This search runs through 10 crystals that contain bismuth to find an effective electron mass of 0.16 mₑ, allowing 0.03 mₑ. Calculations with PBEsol in VASP are done for one crystal at a time. For each candidate, the band gap is already available from previous calculations.

| candidate | structure | band gap (eV) |
|---|---|---|
| NaBiSe2 | R-3m | 1.04 |
| NaBiTe2 | R3m | 0.86 |
| KSn2BiO6 | Amm2 | 1.26 |
| Ge2Bi2Se5 | Cm | 0.32 |
| Li3BiO4 | Pmn2_1 | 1.35 |
| Al2BBiO6 | C2 | 3.52 |
| V2BiSbO8 | P422 | 0.73 |
| KTi2BiO6 | Pmm2 | 2.57 |
| CsRbAgBiCl6 | F-43m | 1.58 |
| InBiO3 | R32 | 1.67 |

For crystals that contain bismuth, earlier results indicate that the effective electron mass is mostly larger where the band gap is larger. This serves as a guide. Starting with Li3BiO4, the result is 0.49 mₑ. This is too high, so a crystal with a smaller band gap is next: Ge2Bi2Se5, with 0.32 eV. It gives 0.13 mₑ. The target was 0.16 mₑ. This crystal meets it within the tolerance, so the search stops here.